We search for the strain along [110] under uniaxial stress that sets the density of SnO2 (rutile) to 6.861 g/cm³ within 0.006 g/cm³. Each run uses r2SCAN in the unnamed code. Calculations are available only at -0.8, 0, +0.8 and +1.6 %.

We start at −0.8 %. This gives 6.942 g/cm³. The current result is too high. It is known that stretching a crystal usually lowers its density. This points to +0.8 %, which yields 6.861 g/cm³. With this result inside the tolerance, the search stops.